We calculate the Young's modulus of 15 crystals that contain cobalt one after the other with MACE-MPA-0 in MACE, until a value lies within 6 GPa of 272 GPa.

The table below lists the volume per atom of every candidate, taken from earlier calculations.

```
candidate	structure	volume per atom (Å³)
YAlCo3Si	P6_3/mmc	14.1
Mg4CoO5	Immm	9.8
YZrFe2Co2	Imm2	15.0
Mn4FeCoGe2	P-4m2	11.9
Fe4CoNi4Pt	Pm	11.9
Fe3Co2Ni7	Pmm2	11.2
VCoAs2	Pmn2_1	14.7
Lu2CoRu5B4	Cmmm	12.8
CoCuIr4O8	F-43m	11.7
KAl9Co2	P6/mmm	17.9
Co4Ni4CN	P4/mmm	10.2
Co3Ir2Si10	C2/m	14.0
CoNi3B2	C2	8.8
Zr3Co3SiGe2	P-6	15.4
CoNiRu	Pmm2	12.1
```

Earlier results for crystals that contain cobalt show that those with a larger volume per atom mostly have a lower Young's modulus. This guides the choice of candidates.

The first candidate is YAlCo3Si, with a Young's modulus of 191 GPa. Since the value is below the target, the next candidate has a smaller volume per atom: Fe3Co2Ni7 at 11.2 Å³, giving 250 GPa. Joining the last two results by a straight line gives a volume per atom of roughly 10.1 Å³. Among those left, Co4Ni4CN is nearest at 10.2 Å³. It yields 215 GPa. The result for Co4Ni4CN departs from the expected trend, which shows that the volume per atom is only a rough guide. The search proceeds. Since the value is below the target, the next candidate has a smaller volume per atom: CoNi3B2 at 8.8 Å³, giving 269 GPa. This crystal fits the requirement within the tolerance, which completes the search after four runs.